**A crystal with the wanted effective hole mass among crystals that contain oxygen**

Task: among 9 crystals that contain oxygen, locate one whose effective hole mass lies within 0.08 mₑ of 1.66 mₑ. Each candidate gets its own PBE+U calculation in Quantum ESPRESSO 7.5. The structures come from an earlier relaxation with PBEsol, a different method from the one used here. Earlier calculations give the minimum direct gap for each candidate, listed in the table below.

| candidate | minimum direct gap (eV) |
|---|---|
| Li2CrO4 (Cmcm) | 2.551 |
| SrZrTiPbO6 (Pmm2) | 3.152 |
| HfTiPb2O6 (P4/mmm) | 2.356 |
| HfSi2SnO8 (Immm) | 2.619 |
| MgZn2O3 (I-4m2) | 1.927 |
| CuSbSeO (R3m) | 1.321 |
| ScZnAlO4 (R3m) | 3.652 |
| Na2CrO4 (Cmcm) | 2.909 |
| NaSbSeO (R3m) | 1.800 |

For crystals that contain oxygen, earlier results link a larger minimum direct gap to a larger effective hole mass in most cases. That guides which candidate comes next.

The calculation for CuSbSeO, our first pick, gives 0.41 mₑ. We need a higher value and turn to HfTiPb2O6, with a larger minimum direct gap of 2.356 eV. It returns 0.45 mₑ. That is too low, so we move to a crystal with a larger minimum direct gap: SrZrTiPbO6, at 3.152 eV. It gives 0.57 mₑ. Too low. We pick ScZnAlO4 with a larger minimum direct gap of 3.652 eV and obtain 2.39 mₑ. The search ends with no match after four runs. Judging by the results and the guiding rule, the wanted minimum direct gap lies between 3.152 eV and 3.652 eV, but the untried candidates offer nothing there. The best result remains 2.39 mₑ for ScZnAlO4.